Which of 15 sheets that contain sulfur has an electron affinity of 3.753 eV, within 0.060 eV? To answer this, r2SCAN+D3(BJ) calculations are run in GPAW on one candidate after another. Earlier calculations give the mean nearest-neighbour distance for each candidate, as shown in the following table.

\begin{tabular}{lrr}
\hline
candidate & form & mean nearest-neighbour distance (Å) \\
\hline
GeS2 & 2 layers & 2.236 \\
Al2SeS & turned 180°, Se over S & 2.377 \\
GaS & parallel, S over Ga & 2.336 \\
Hf2SeS3 & single layer & 2.561 \\
SnS2 & single layer & 2.568 \\
GaInSeS & 2 layers & 2.491 \\
InS & single layer & 2.519 \\
ZrHfS4 & single layer & 2.547 \\
ScAgP2S6 & 2 layers & 2.161 \\
WS2 & single layer & 2.406 \\
In2SeS & single layer & 2.580 \\
Bi2S3 & parallel, S over S & 2.772 \\
PtSnS4 & single layer & 2.423 \\
ZrS2 & 2 layers & 2.563 \\
ZnPS3 & 2 layers & 2.134 \\
\hline
\end{tabular}

Earlier results for sheets that contain sulfur indicate that a larger mean nearest-neighbour distance mostly goes together with a larger electron affinity. The choice of candidates was based on this.

1. The search begins with Bi2S3, for which the calculation gives 5.211 eV.
2. As this is above the target, the next candidate is GaS, whose mean nearest-neighbour distance of 2.336 Å is smaller. Its calculation yields 3.794 eV.

This crystal is therefore the one that was sought, found after two runs.